The aim was a transverse speed of sound of 1.45 km/s for HgS (zinc blende), with a tolerance of 0.02 km/s, reached by varying the share of Hg replaced by Cd. All runs were done in VASP at the PBEsol level. Runs were available for 0, 25, 50, 75 and 100 %, and only for these.

Starting at 25 %, the calculation returned 1.53 km/s.

The first value exceeded the target, and a second run at 75 % was needed to find the direction. It gave 1.75 km/s.

A straight line through the last two runs reached the target at about 7 %. The nearest available setting was 0 %, which gave 1.45 km/s.

The target was reached at 0 %, with 1.45 km/s. The search took three runs.